The aim is to identify which of 15 crystals that contain phosphorus has a band gap of 3.998 eV, within 0.200 eV. The band gap is calculated for one candidate at a time, using HSE06 in VASP. Prior to these calculations, all structures were relaxed with r2SCAN. The table below gives the known mean atomic mass of every candidate.

```
candidate             mean atomic mass (u)
Mg2GeSnAsP3 (P1)                     50.97
MgGeAsP (I2_12_12_1)                 50.71
AlPO4 (I-4)                          20.33
Li5PS4Cl2 (Amm2)                     22.07
Al8As5P3 (P2)                        42.71
ZnGeP2 (P-4m2)                       49.99
Zn2Sn2As3P (C2)                      77.99
Au4AsP5 (Cm)                        101.77
AlGa2In2P5 (Imm2)                    55.09
In4Sb2AsP (P3m1)                    101.09
ScPO4 (Cmmm)                         23.32
Ga7Sb2P5 (R3m)                       63.32
In2CdSnP4 (I-42m)                    73.08
AgP2 (P2_1/c)                        56.61
BaSrCuP2 (Cmc2_1)                    70.09
```

Previous calculations on crystals that contain phosphorus show a tendency for the band gap to be smaller when the mean atomic mass is higher. This tendency informs the choice of the next candidate.

For BaSrCuP2, the first crystal considered, the calculation gives 0.000 eV. This is too low, so a crystal with a lower mean atomic mass is chosen next: AlPO4, with a mean atomic mass of 20.33 u. It gives 7.659 eV. The straight line through the two latest results reaches the target at a mean atomic mass near 44.12 u. Al8As5P3, whose mean atomic mass of 42.71 u is the closest among those left, gives 2.080 eV. As the result is too low, a candidate with a lower mean atomic mass is taken next. For Li5PS4Cl2 (22.07 u), the calculation gives 3.958 eV. This crystal meets the criterion, and no further candidates need to be examined.